Searching crystals that contain zinc for a given effective electron mass

Problem: 15 crystals that contain zinc are candidates for an effective electron mass of 0.40 mₑ, within 0.01 mₑ. We calculate them one by one with LDA in SIESTA 5.4.2.

From earlier calculations, the candidates have the following values of minimum direct gap.

| candidate | minimum direct gap (eV) |
|---|---|
| CdZnS2 (R3m) | 1.5 |
| MgZnSi2O6 (Cm) | 3.8 |
| HfZn4SiO8 (I-4) | 2.8 |
| LiZnSb (P6_3mc) | 0.4 |
| Mg2Zn3O5 (R3m) | 1.6 |
| Zn5Te2SeS2 (R3m) | 0.3 |
| ZnCdSiO4 (Imma) | 1.3 |
| CaZn2N2 (P-3m1) | 1.1 |
| Zn5TeSe3S (Imm2) | 1.1 |
| Mg2Zn3O5 (Imm2) | 1.8 |
| MgZn3Cd4O8 (Pm) | 0.3 |
| ZnCdHgTe3 (P3m1) | 0.4 |
| Zn5HgTe6 (P3m1) | 0.7 |
| TiZnI6 (R-3) | 0.5 |
| ZnCd3Te3Se (R3m) | 0.4 |

Earlier results for crystals that contain zinc show that a larger minimum direct gap mostly goes with a larger effective electron mass. This guides the choice.

1. We start with ZnCdHgTe3: 0.03 mₑ.
2. Too low, so the next pick has a larger minimum direct gap: Mg2Zn3O5 (Imm2), 1.8 eV, giving 0.25 mₑ.
3. By a straight line through the last two points, the target needs a minimum direct gap near 2.8 eV. HfZn4SiO8, with 2.8 eV, is closest among the rest and yields 0.34 mₑ.
4. A straight line through the last two results puts the target at a minimum direct gap of about 3.5 eV. Of the crystals left, MgZnSi2O6 comes nearest (3.8 eV), and it gives 0.40 mₑ.

Its value matches 0.40 mₑ within the tolerance, so this is the crystal looked for.